### Finding the pressure that gives ZrHfNb2Si4 (Pmmm) the wanted lattice parameter a

For ZrHfNb2Si4 (Pmmm), the task is to tune the pressure until the lattice parameter a is 3.676 Å to within 0.002 Å. The calculations were done with PBEsol in VASP 6.6.1. For reference, the setup only allows runs at 0, 3, 6 and 9 GPa.

At 0 GPa, the first calculation comes out at 3.693 Å. The current value is too high, and pressure usually shortens the lattice parameters. That makes 6 GPa the sensible next step. It gave 3.662 Å. A straight-line fit to the last two runs points to about 3.3 GPa. The nearest setting is 3 GPa, with a result of 3.677 Å. This one is inside the tolerance, which ends the search.

Below is the full list of runs, in the same order as they were carried out.

```json
[
  {"pressure (GPa)": 0, "a (Å)": 3.693},
  {"pressure (GPa)": 6, "a (Å)": 3.662},
  {"pressure (GPa)": 3, "a (Å)": 3.677}
]
```